The task was to set the pressure so that Mn (fcc) had a mean nearest-neighbour distance of 2.4246 Å, within 0.0010 Å. Calculations with PET-OMAD-S in UPET 0.3.1 answered it. The available settings were 0, 2, 4, 6 and 8 GPa. No others could be used.

First we tried 0 GPa. That gave 2.4475 Å. We had a value that was too high. The physics was clear: pressure usually brings the atoms closer together. So 4 GPa came next. Its result was 2.4353 Å. A straight line through the last two runs reached the target at about 7.5 GPa. The nearest available setting was 8 GPa. It gave 2.4245 Å. This lay within the tolerance of the target, so we stopped.